### Finding the thickness of a film with (11-20) faces that gives MgZnO2 (R-3m) a target electron affinity

The goal is an electron affinity of 3.37 eV, within 0.02 eV, for MgZnO2 (R-3m), and the setting we vary is the thickness of a film with (11-20) faces. All runs use HSE06@PBE in GPAW. Before these calculations, all structures were relaxed with LDA. The calculations can only be carried out at 4.5, 5.9, 7.4 and 8.9 Å, so the answer has to come from among these settings.

A first run at 7.4 Å comes out at 3.33 eV. That is below the target. To see which way the value moves, we also ran at 4.5 Å and obtained 3.67 eV. The target now lies between the results at 4.5 Å and 7.4 Å, so the next run is at 5.9 Å, between the two. It gives 3.37 eV. This lies within the tolerance of the target, so the search ends here, after three runs.